### Candidates among films with (100) faces with a prescribed ionisation energy

Sought: a crystal among 13 films with (100) faces whose ionisation energy is 6.99 eV, within 0.10 eV. The ionisation energy is obtained with PBEsol in Quantum ESPRESSO 7.5, for one candidate at a time. The mean nearest-neighbour distance of each candidate, known from earlier calculations, is listed in the following table.

| candidate | crystal structure | film | mean nearest-neighbour distance (Å) |
|---|---|---|---|
| CsSrBr3(100) | Pnma | 8.4 Å | 3.03 |
| TiO2(100) | Pbcn | 6.8 Å | 1.83 |
| SiO2(100) | Pna2_1 | 10.2 Å | 1.58 |
| ZnSn2O3(100) | C2/m | 4.4 Å | 2.01 |
| ZrSiSe(100) | P4/nmm | 7.2 Å | 2.60 |
| WO3(100) | P4/ncc | 10.5 Å | 1.78 |
| CdHg4Te5(100) | I-4m2 | 6.9 Å | 2.78 |
| AlIn2As3(100) | I-4m2 | 4.2 Å | 2.51 |
| Ga3AsP2(100) | Imm2 | 3.9 Å | 2.31 |
| Hg3Te2Se(100) | I-4m2 | 6.8 Å | 2.71 |
| ZrTiO4(100) | C2/m | 15.2 Å | 1.96 |
| TiSnO4(100) | Pmn2_1 | 7.7 Å | 1.91 |
| YVO4(100) | I4_1/amd | 7.1 Å | 1.79 |

Earlier results for films with (100) faces show that those with a larger mean nearest-neighbour distance mostly have a lower ionisation energy. This was used to guide the choice of candidates.

The search begins with CsSrBr3(100), which gives 6.55 eV. With the result too low, Hg3Te2Se(100) is taken next, as its mean nearest-neighbour distance of 2.71 Å is smaller. It gives 4.95 eV. The result for Hg3Te2Se(100) has moved away from the target, against the rule of thumb, so the mean nearest-neighbour distance is not all that counts. The search is continued. Since the value is too low, a candidate with a smaller mean nearest-neighbour distance is chosen. ZnSn2O3(100) (2.01 Å) gives 4.75 eV. Against expectation, ZnSn2O3(100) gives a value further from the target. The mean nearest-neighbour distance thus does not account for everything, and further candidates are calculated. A crystal with a smaller mean nearest-neighbour distance is required, as the last value is too low. SiO2(100), whose mean nearest-neighbour distance is 1.58 Å, yields 6.92 eV. The target 6.99 eV is thereby met, so this crystal was taken as the one looked for.